The target is a lattice parameter c of 3.32 Å for FeS2 (Pnnm), with a tolerance of 0.01 Å. The pressure is varied between runs, each calculated with PBEsol in SIESTA. At settings other than 0, 5, 10 and 15 GPa, no runs could be done.

At 0 GPa, the first calculation yields 3.35 Å. The current result is too high, and pressure usually shortens the lattice parameters. This fixes the side on which the next setting is chosen. At 5 GPa the calculation gives 3.32 Å. This lies within the tolerance, and the search ends after two runs.